The mean nearest-neighbour distance is to be 2.062 Å, within 0.030 Å, for one of 11 crystals that contain ruthenium. Candidates are calculated singly with MACE-MPA-0, using MACE. Each candidate's mean atomic mass is already available and is listed here.

```
candidate     structure  mean atomic mass (u)
Ta2RuCN2             Cm                 83.83
RuMo          CsCl type                 98.51
Co8PdRu            P2/m                 67.90
KHf2RuO6           C2/m                 59.31
Ru2Ge3           I4/mmm                 84.01
BaAl2RuO6           R32                 38.84
ZrRuN            Pmn2_1                 68.77
TaRu2Ge          P4/mmm                113.93
Ni2Ru5Si2Ge2       P3m1                 74.92
Cu2Ru3            P-3m1                 86.06
RuO2               Pa-3                 44.36
```

We are guided by earlier results for crystals that contain ruthenium: where the mean atomic mass is higher, the mean nearest-neighbour distance is mostly larger as well.

The first candidate is Co8PdRu. Its mean nearest-neighbour distance comes out at 2.475 Å. Since the value exceeds the target, we choose a lower mean atomic mass: BaAl2RuO6 (38.84 u), which gives 1.952 Å. From the last two results, a straight line places the target at about 44.95 u in mean atomic mass. We take RuO2 (44.36 u) and obtain 2.019 Å. Below target, so the next candidate has a higher mean atomic mass. This is KHf2RuO6, at 59.31 u, giving 2.060 Å. That is close enough to the target, so this crystal is the answer.